We searched for the share of Sb replaced by As at which AlB4Sb5 (Imm2) had a lattice parameter a of 3.69 Å, allowing a deviation of 0.01 Å. All runs used PBE in VASP 6.6.1. We restricted ourselves to 0, 40, 60, 80 and 100 %, because no calculations could be carried out at any other setting.

We started at 0 % and got 3.84 Å. We had started at one end of the range, and the result there was already too high. Because no setting lay further out on that side, the search could only continue in the other direction. The next run used 60 % and returned 3.66 Å.

We knew the target lay somewhere between 0 % and 60 %. So we ran 40 %, between those two settings, and obtained 3.69 Å. That result fell within the tolerance of the target, and we ended the search after three runs.